## Lattice parameter a of CsHf2InO6 (P4/mmm) as a function of pressure

We search for the pressure that brings the lattice parameter a of CsHf2InO6 (P4/mmm) to 4.1183 Å ± 0.0040 Å, using PBE in VASP 6.6.1. Runs are restricted to 0, 3, 6 and 9 GPa, with no intermediate settings possible.

The search begins at 0 GPa, with a result of 4.1765 Å.

The value so far is too high. Since pressure usually shortens the lattice parameters, the next run uses 3 GPa, which gives 4.1457 Å.

The last two runs, joined by a straight line, point to about 5.7 GPa. At 6 GPa, the nearest setting available, the result is 4.1177 Å.

With the result this close to 4.1183 Å, within the tolerance, no further runs are needed. The search took three runs.